Finding the share of Pt replaced by Ni that gives TiPtGe (half-Heusler) the wanted density

This search concerns TiPtGe (half-Heusler). We want the share of Pt replaced by Ni at which its density is 8.5 g/cm³, within 0.2 g/cm³. All runs use HISS in the unnamed code. You can run the calculation at 0, 25, 50, 75 and 100 %, but at no other setting.

We start at 25 %. The result is 9.4 g/cm³.
Too high. With only one run, the direction is unknown. So we try 0 % next and get 10.2 g/cm³.
A linear estimate from the last two runs gives about 53 %. The nearest setting available is 50 %. There we get 8.6 g/cm³.
The result is within the tolerance. The search is done.